### Crystals that contain fluorine: a search by band gap

Among 10 crystals that contain fluorine, which one has a band gap of 5.398 eV, within 0.100 eV? I find out with AM05 calculations in Quantum ESPRESSO 7.5, one crystal at a time. For the structures themselves I relied on a prior relaxation with r2SCAN.

Below is the mean atomic mass of all candidates, known before the search.

\begin{tabular}{lrr}
\hline
candidate & structure & mean atomic mass (u) \\
\hline
SnClF & P4/nmm & 57.7 \\
Na3TlF6 & Fm-3m & 38.7 \\
Na3YF6 & Fm-3m & 27.2 \\
CsKAl2F8 & P-4m2 & 31.5 \\
PbClF & P4/nmm & 87.2 \\
Sr2Ti2Sb2OF2 & I4/mmm & 63.2 \\
BaClF & P4/nmm & 63.9 \\
InF3 & R-3c & 43.0 \\
Na3GaF6 & Fm-3m & 25.3 \\
MgZn3F8 & Immm & 31.0 \\
\hline
\end{tabular}

I choose the candidates using a trend from earlier results: among crystals that contain fluorine, the band gap is mostly smaller where the mean atomic mass is higher. For SnClF, the first candidate, I get a band gap of 2.339 eV. Too low. The next candidate should have a lower mean atomic mass, so I pick Na3GaF6 (25.3 u), which gives 5.666 eV. The last two results, joined by a straight line, point to a mean atomic mass of about 27.9 u. I pick Na3YF6, the nearest remaining candidate with 27.2 u, which gives 5.439 eV. It matches the target of 5.398 eV within the tolerance, so this is the crystal I was looking for.